## ZnSiN2 (R3m) and thickness of a film with (11-20) faces: a step-by-step search for a wanted surface energy

Suppose we want the surface energy of ZnSiN2 (R3m) to be 1.271 J/m², within 0.004 J/m². At which thickness of a film with (11-20) faces does this happen? We find out through calculations with PBEsol, run in Quantum ESPRESSO. Only 4.6, 6.1, 7.6 and 9.2 Å are available as settings for the runs, and any answer must be chosen from among them.

A first run at 9.2 Å gives us 1.191 J/m². Since the first run sat at the edge of the available settings and its value was too low, all remaining candidates lie on one side. Of these, 6.1 Å comes next, and it gives 1.273 J/m². The result lies within the tolerance, which means the search is finished. Reaching 1.271 J/m² took two runs.